### Crystals of space group R-3m with a chosen Fermi velocity

The aim is to find, among 15 crystals of space group R-3m, a crystal whose Fermi velocity is 5.6 ×10⁵ m/s, to within 0.4 ×10⁵ m/s. Candidates are calculated one after the other using PBE in the unnamed plane-wave code. Here are the candidates together with their mean nearest-neighbour distance, as found in earlier calculations.

| candidate | mean nearest-neighbour distance (Å) |
|---|---|
| AlCuTe2 | 2.83 |
| AlAuTe2 | 2.89 |
| PdPt | 2.79 |
| TiCo | 2.52 |
| GeSn | 2.66 |
| TiNi | 2.60 |
| AlSn | 3.14 |
| AlAgTe2 | 2.89 |
| AlInTe2 | 2.98 |
| TaMoN2 | 2.18 |
| CoMo | 2.65 |
| NiAgO2 | 2.00 |
| FePd | 2.68 |
| Hg2AsBr | 2.91 |
| AlIn | 3.11 |

Among crystals of space group R-3m, a larger mean nearest-neighbour distance has mostly gone with a higher Fermi velocity in earlier results. That is a useful guide for picking the next candidate. The search starts with PdPt, which gives 3.3 ×10⁵ m/s. Too low. Moving to a larger mean nearest-neighbour distance, the next choice is AlInTe2 (2.98 Å), which yields 6.9 ×10⁵ m/s. From a straight line through the last two points, the target corresponds to a mean nearest-neighbour distance of roughly 2.91 Å. Among the remaining crystals, Hg2AsBr with 2.91 Å comes closest. It gives 6.1 ×10⁵ m/s. Too high. Moving to a smaller mean nearest-neighbour distance, the next choice is AlAuTe2 (2.89 Å), which yields 7.2 ×10⁵ m/s. AlAuTe2 breaks the rule of thumb, moving away from the target. So the mean nearest-neighbour distance is only a rough guide, and the search goes on from here. To bring the value down, a crystal with a smaller mean nearest-neighbour distance is needed. AlCuTe2, with a mean nearest-neighbour distance of 2.83 Å, gives 5.6 ×10⁵ m/s. This is the crystal that was being looked for, so the search ends here.